We search 16 crystals that contain iron for a mean nearest-neighbour distance of 2.63 Å, within 0.03 Å. Candidates are calculated one by one with WC in GPAW.

The candidates and their known mean atomic mass are as follows.

```
candidate,structure,mean atomic mass (u)
CrFe3,R-3m,54.9
FeNiAs,P-62m,63.2
ZnFe3C,Pm-3m,49.0
LiFeF4,Cmmm,23.1
CrAlFe2,Heusler,47.7
Al2Fe,I4/mmm,36.6
AlFe3,Fm-3m,48.6
TiAlFe2,Heusler,46.6
Fe3Ni,Cu3Au type,56.6
FeRh,CsCl type,79.4
LiFeH4,Cmmm,11.1
FeNiPdPt,Pmmm,104.0
Fe2CoGe,F-43m,60.8
LaFe2As2,I4/mmm,80.1
Fe6SiPb,R-3m,71.3
TaFeSb,half-Heusler,119.5
```

For crystals that contain iron, earlier results show that a higher mean atomic mass mostly goes with a larger mean nearest-neighbour distance. This guides the choice. Starting with AlFe3, we obtain 2.46 Å. This lies below the target. We move to a higher mean atomic mass and pick FeNiAs (63.2 u). It gives 2.32 Å. The result for FeNiAs moved away from the target, against the rule of thumb. So mean atomic mass is not all that counts. The search goes on. Since the value is too low, the next candidate has a higher mean atomic mass. That is FeNiPdPt, with 104.0 u. Its result is 2.63 Å. That matches the target of 2.63 Å. The search ends here.